Search over biaxial strain in the (001) plane for a target strain normal to the plane of Ni4SiGe3 (Pm)

This search looks for the biaxial strain in the (001) plane that gives Ni4SiGe3 (Pm) a strain normal to the plane of 2.169 %, within 0.200 %. All runs use r2SCAN in VASP 6.6.1. Calculations can be done for -2, -1, +1 and +2 % and for no other settings.

The search starts at +2 %, which gives -2.127 %. The value so far is too low. It is known that a crystal that is stretched in a plane usually gets thinner across it. So the next setting is +1 %. It gives -1.074 %. By a straight line through the last two results, the target lies near -2.1 %. -2 % is the closest setting available. It yields 2.167 %. The value is within the tolerance. The target was 2.169 %. Runs made: three runs.